## The birefringence of SiO2 (P3_221) as a function of biaxial strain in the (0001) plane

The aim is to determine at which biaxial strain in the (0001) plane the birefringence of SiO2 (P3_221) reaches 0.0022, within 0.0008. This is addressed with calculations at the PBE level in VASP 6.6.1. Calculations are available only at 0, +1, +2 and +3 %.

A first calculation at +2 % yields 0.0006. The value is lower than the target. To establish which way to proceed, a second calculation is performed at +1 %, which yields 0.0048. Between the neighbouring settings +1 % and +2 % the result passes through 0.0022, but neither setting gives a value within the tolerance. The closest result, 0.0006, belongs to +2 %. A linear estimate places the target at about +1.6 %.